### Finding the strain along [001] under uniaxial stress that gives Cu3Ag3Sn2 (Pm) a chosen mean nearest-neighbour distance

Which strain along [001] under uniaxial stress gives Cu3Ag3Sn2 (Pm) a mean nearest-neighbour distance of 2.731 Å, within 0.001 Å? We answer this with PBEsol calculations in VASP. Here the calculation accepts only a few settings, namely -1, 0, +1 and +2 %.

We start with 0 % and obtain 2.727 Å.

That is too low, and one run does not show which way to go, so we try −1 %. It gives 2.731 Å. With this value inside the tolerance, the search is complete after two runs.